The question here is which strain along [1-100] under uniaxial stress gives Al2CuIr (P6_3mc) a uniaxial stress of -3.6 GPa, within 0.5 GPa, and we settled it with PBEsol calculations in VASP. Calculations are available only at -2.4, -1.2, +1.2 and +2.4 %, so the answer is limited to these settings.

We started at -1.2 %, which gives -2.5 GPa.

The value so far is too high, and since more stretching needs more tensile stress, the next run moved to -2.4 %, which gave -5.0 GPa.

Between the neighbouring settings -2.4 % and -1.2 % the result crosses the target of -3.6 GPa, but neither lies within the tolerance, so no available setting fits. Of the two, -1.2 % comes closest with -2.5 GPa, and a linear estimate puts the target at about -1.7 %.